Target: lattice parameter b of TaGaNi3Cu3 (Pmmm) at 3.76 Å ± 0.01 Å. Variable: pressure. Method MACE-MPA-0, program MACE. Runs are available only at 0, 4, 8 and 12 GPa.

At 4 GPa: 3.80 Å. Value so far is too high. Since pressure usually shortens the lattice parameters, the next setting is 12 GPa, which gives 3.76 Å. This is within the tolerance around the target of 3.76 Å, so the search ends here after two runs.